Our task is to locate the pressure that brings the lattice parameter b of ZrTaSiGe (Pmmm) to 4.7596 Å, within 0.0100 Å, by means of PET-MAD-S 1.6 calculations in UPET. Only the settings 0, 4, 8 and 12 GPa may be used for runs. Intermediate values are not accessible.

A first calculation at 0 GPa gives a value of 4.8940 Å. Because pressure usually shortens the lattice parameters, a result that is too high tells us on which side of the current setting to look. The next run uses 4 GPa and yields 4.8226 Å. Drawing a straight line through the two most recent points, we expect the target at roughly 7.5 GPa. The closest setting we can use is 8 GPa. It gives 4.7574 Å. This lies within the tolerance of the target, and the search ends here after three runs.